Target: a band gap of 2.6 eV ± 0.1 eV, sought among 11 crystals of space group P-43m. Each candidate is a separate PBEsol calculation in the unnamed plane-wave code.

Known values of mean atomic mass for all candidates:

| candidate | mean atomic mass (u) |
|---|---|
| ScIn3N4 | 55.7 |
| NaLuRhSb | 105.7 |
| AlIn3P4 | 61.9 |
| GeSn4C3 | 72.9 |
| MgCd3Se4 | 84.7 |
| Zr3TiNi4Ge4 | 70.6 |
| MnCd3Te4 | 112.8 |
| Si5Sn3 | 62.1 |
| Mn4Fe7RhSi4 | 51.6 |
| ZnBe3Se4 | 51.0 |
| In7Au4Pd | 141.5 |

For crystals of space group P-43m, earlier results link a higher mean atomic mass to a smaller band gap in most cases, so candidates were chosen with this in mind.

The first candidate is GeSn4C3, with a band gap of 0.0 eV. With the result too low, the next choice is ZnBe3Se4, which has a lower mean atomic mass (51.0 u). The calculation gives 2.6 eV. This crystal is therefore the one sought, and the search ends here.